For Be (hcp), we look for the biaxial strain in the (0001) plane that brings the mean nearest-neighbour distance to 2.190 Å, within 0.001 Å. Each setting is calculated with PBEsol, using Quantum ESPRESSO. Only the following settings can be run: -1.6, -0.8, 0, +0.8 and +1.6 %.

We start at +0.8 % and obtain 2.207 Å. The value so far is too high. Since stretching a crystal usually moves its atoms apart, the next setting should lie on the side that corrects this, so the next run uses 0 %. It gives 2.201 Å. A straight line through the last two runs reaches the target at about -1.47 %. The nearest available setting is -1.6 %, which gives 2.190 Å. With this, the target 2.190 Å is met within the tolerance. The search is complete.